The question is which of 11 films that contain copper has a surface energy of 1.610 J/m², within 0.010 J/m². The surface energy is calculated with EAM in LAMMPS 22 Jul 2025, one candidate at a time.

For reference, the table gives the mean nearest-neighbour distance of all candidates. The numbers are from earlier calculations.

| candidate | crystal structure | film | mean nearest-neighbour distance (Å) |
|---|---|---|---|
| Al2CuAg2(001) | Immm | 6.8 Å | 2.69 |
| CoCu2Ag(11-20) | P3m1 | 6.5 Å | 2.52 |
| TiAlCu(11-20) | P3m1 | 5.6 Å | 2.63 |
| Cu3Au(11-20) | R-3m | 6.7 Å | 2.52 |
| CoNiCu2(110) | Pmmm | 4.1 Å | 2.47 |
| Cu2AgPt(110) | Pmm2 | 8.8 Å | 2.56 |
| Fe2NiCu(110) | P4/mmm | 5.4 Å | 2.50 |
| TiCu2Mo(100) | Pmn2_1 | 8.8 Å | 2.61 |
| TiNiCu(110) | I4mm | 6.6 Å | 2.53 |
| CoCu2(001) | I4/mmm | 5.5 Å | 2.52 |
| NiCu5(010) | C2/m | 3.8 Å | 2.52 |

Candidates are chosen with one trend in mind. In earlier results for films that contain copper, those with a larger mean nearest-neighbour distance mostly show a lower surface energy.

The search starts with TiAlCu(11-20). The result is 1.421 J/m². The last result is too low. A smaller mean nearest-neighbour distance should help, so TiCu2Mo(100) (2.61 Å) is calculated. It gives 1.353 J/m². The result for TiCu2Mo(100) moved away from the target, against the rule of thumb. So the mean nearest-neighbour distance is not all that counts. The search goes on. Since the value is too low, we try Cu2AgPt(110). Its mean nearest-neighbour distance of 2.56 Å is smaller. The result is 1.590 J/m². The result is below the target. The next candidate should have a smaller mean nearest-neighbour distance. That is TiNiCu(110), at 2.53 Å, which gives 1.614 J/m². The result is within the tolerance of the target. This crystal is the answer, found after four runs.